Here we search for the biaxial strain in the (0001) plane at which the net spin moment per atom of V2Se3S (P3m1) equals 0.10 μB to within 0.01 μB, using LDA in CP2K 2026.2. The settings we can compute are limited to -2, -1, 0, +1 and +2 %.

The first run, at 0 %, gives 0.17 μB. This is above the target, and one point is not enough to show which way to move. A second run at +1 % gives 0.19 μB. The last step went the wrong way, so we go to the other side, to -2 %. That gives 0.10 μB. This meets the target of 0.10 μB within the tolerance, so no further runs are needed.

For reference, here are all the runs described above, in the order we made them.

| strain (%) | net moment per atom (μB) |
|---|---|
| 0 | 0.17 |
| 1 | 0.19 |
| -2 | 0.10 |